To find the share of In replaced by Ga that brings the volume per atom of In2AsP (P3m1) to 24.1 Å³ (within 0.3 Å³), a series of PBE calculations was run in Quantum ESPRESSO. Runs are available only at 0, 16.7, 66.7, 83.3 and 100 %.

Run 1 was made at 83.3 % and gave 23.1 Å³. That is too low, and one run does not show which way to go. A second run at 16.7 % gives 26.9 Å³. On a linear estimate the target lies at about 66 %. Running at the nearest available setting, 66.7 %, yields 24.0 Å³. This lies within tolerance of the target of 24.1 Å³, and the search ends after three runs.